At which share of Al replaced by In does the density of Al (fcc) reach 4.409 g/cm³, within 0.200 g/cm³? This is answered here by calculations with PBEsol in VASP. For reference, the available settings are 0, 25, 50, 75 and 100 %, and no others.

Starting at 50 %, the calculation gives 5.562 g/cm³. This is too high. One run does not show which way to go, so a second run is made at 100 %. It gives 7.439 g/cm³. A linear estimate from the last two runs puts the target near 19 %. The closest setting that can be used is 25 %, and it gives 4.359 g/cm³. The result meets the target within the tolerance, which ends the search after three runs.